The question was at which biaxial strain in the (0001) plane the minimum direct gap of GaInCu2O4 (P-3m1) would be 2.84 eV, with a tolerance of 0.01 eV. It was answered by runs with HSE06 in VASP. Before these calculations, all structures had been relaxed using PBE. Calculations could be carried out only at -2.4, -1.2, 0, +1.2 and +2.4 %.

The search began at 0 %, where the calculation gave 2.77 eV.

The value lay below the target. Since a single run gave no direction, a second was made at +2.4 %, giving 2.64 eV.

A straight line through the last two runs reached the target at about -1.3 %. The nearest available setting, -1.2 %, gave 2.81 eV.

The result had moved toward the target without reaching it, so -2.4 %, further in the same direction, was tried next and gave 2.84 eV.

This met the tolerance, and the search stopped after four runs.

The runs described above are listed below in the order in which they were made.

```
strain (%)  minimum direct gap (eV)
0                              2.77
2.4                            2.64
-1.2                           2.81
-2.4                           2.84
```